Among 10 crystals of three elements, the one sought has a band gap of 1.000 eV, allowing 0.200 eV. Its band gap is obtained candidate by candidate with HSE06@PBE in GPAW. All structures were first relaxed with LDA. Known values of mean atomic mass for all candidates are listed below.

| candidate | structure | mean atomic mass (u) |
|---|---|---|
| AlGa3Sb4 | I-42m | 90.4 |
| Hf5SiN8 | I-4 | 73.8 |
| Si5GeC6 | P3m1 | 23.8 |
| Mg5ZnO6 | P-3m1 | 23.6 |
| AlGaO3 | R32 | 28.9 |
| LaTaO4 | P-4m2 | 64.0 |
| Al2AsP | Pmn2_1 | 40.0 |
| MgSiO3 | Pnma | 20.1 |
| Ba4I5Cl3 | Pm | 107.5 |
| SnSiO4 | P-42_1m | 35.1 |

Within crystals of three elements, earlier results link a higher mean atomic mass to a smaller band gap in most cases, which guides the choice of candidates. The search opens with SnSiO4, whose band gap comes out as 4.184 eV. Since the result exceeds the target, Hf5SiN8 follows, its mean atomic mass being higher at 73.8 u. The result is 2.696 eV. With the result too high, AlGa3Sb4 is chosen for its higher mean atomic mass of 90.4 u. It returns 1.046 eV. Here the crystal that was looked for is found, and no further candidates are needed.